Finding the shear strain between [1-100] and [11-20] that gives Ta3W2C5 (R-3m) the mean nearest-neighbour distance I want

The aim is to locate the shear strain between [1-100] and [11-20] for which the mean nearest-neighbour distance of Ta3W2C5 (R-3m) comes to 2.1807 Å within 0.0020 Å, using PBEsol in VASP. The choice is restricted to 0, +1.8, +3.6 and +5.4 %, since those are the only settings at which runs can be made.

Starting at +3.6 %, the calculation yields 2.1703 Å. That is too low, and since a single run does not show which way to go, a second run was made at +5.4 %, giving 2.1595 Å.

From a straight line through the last two runs, the target should be met at around +1.9 %. The closest setting is +1.8 %, and it gives 2.1811 Å. This is close enough to the target of 2.1807 Å, and the search ends after three runs.